Among 12 crystals that contain nitrogen, the search is for one with a transverse speed of sound of 2.11 km/s within 0.10 km/s, using MACE-MPA-0+D3(BJ) calculations in MACE, one candidate at a time. Each candidate's mean atomic mass, known beforehand, appears in the table below.

```
candidate          mean atomic mass (u)
Si5PbN8 (R-3m)                     32.8
Y2ScInN4 (P2/m)                    49.2
HfGeN2O (Cm)                       59.0
YSc2In3N6 (C2/m)                   50.6
Ba2C2S2IN2Cl (Pm)                  55.3
ScAlB2N4 (P-42m)                   18.7
Ti2SiGeN4O2 (P1)                   28.4
Zr3Si3N8 (Pm)                      33.6
HfSiGe2N4O2 (P1)                   44.0
Lu2AlGaIn2N6 (Pm)                  63.4
In3AsPN (Cm)                       77.4
InSiCN (P3m1)                      42.2
```

For crystals that contain nitrogen, earlier results point to a link: a higher mean atomic mass usually comes with a lower transverse speed of sound. The search uses this as a guide.

A first calculation, for YSc2In3N6, yields a transverse speed of sound of 4.17 km/s. This is too high, so a crystal with a higher mean atomic mass is next: In3AsPN, with 77.4 u. It gives 2.14 km/s. Here the search stops, since this crystal meets the target within the tolerance.